Screening crystals of space group P6_3/mmc by density

I looked for a crystal among 12 crystals of space group P6_3/mmc with a density of 1.78 g/cm³ within 0.20 g/cm³, calculating one candidate at a time with r2SCAN in the unnamed code.

The candidates and their known mean atomic masses are as follows.

```
candidate  mean atomic mass (u)
CaTi2                      45.3
BiTe                      168.3
Ge                         72.6
MoS2                       53.4
TiSi                       38.0
CdS                        72.2
WSe2                      113.9
NiO2                       30.2
Nb                         92.9
Cs3Sc2Br9                  86.3
Pb2B                      141.7
Mg                         24.3
```

The choice of candidates rests on earlier results for crystals of space group P6_3/mmc: those with a higher mean atomic mass mostly have a higher density. The search begins with TiSi, whose density is 3.06 g/cm³. Since the value is too high, the next choice is Mg, whose mean atomic mass is lower at 24.3 u. The result is 1.78 g/cm³. This crystal is the one being sought, so the search ends after two runs.